## Searching among films that contain oxygen for a crystal with a given electron affinity

Here I look among 8 films that contain oxygen for one with an electron affinity of 3.37 eV within 0.10 eV, calculating each candidate in turn with LDA in SIESTA. All structures were first relaxed with r2SCAN, and I used them as they were.

Here is the band gap of each candidate as known from earlier calculations.

| candidate | crystal structure | film | band gap (eV) |
|---|---|---|---|
| YAlO3(11-20) | R-3c | 5.3 Å | 4.1 |
| LiTaO2(11-20) | P6_3/mmc | 7.2 Å | 0.2 |
| Ge2N2O(110) | Cmc2_1 | 4.9 Å | 1.9 |
| Au2O3(010) | Fdd2 | 9.6 Å | 0.2 |
| NaSbO3(100) | Pnma | 11.0 Å | 0.8 |
| ZrO2(101) | P4_2/nmc | 11.8 Å | 3.5 |
| MgSc2GeO6(010) | P2_1/c | 10.6 Å | 3.0 |
| YNbO4(001) | P2/c | 5.3 Å | 4.0 |

I choose using a trend from earlier results for films that contain oxygen: where the band gap is larger, the electron affinity is mostly smaller.

1. For Au2O3(010), my first candidate, I obtain 6.70 eV.
2. To bring the value down I need a larger band gap, so I calculate YAlO3(11-20) (4.1 eV) and find 2.47 eV.
3. A linear estimate from the last two results gives a band gap of about 3.3 eV. The closest remaining candidate is ZrO2(101) (3.5 eV), which yields 3.43 eV.

This is the crystal I was looking for, found after three runs.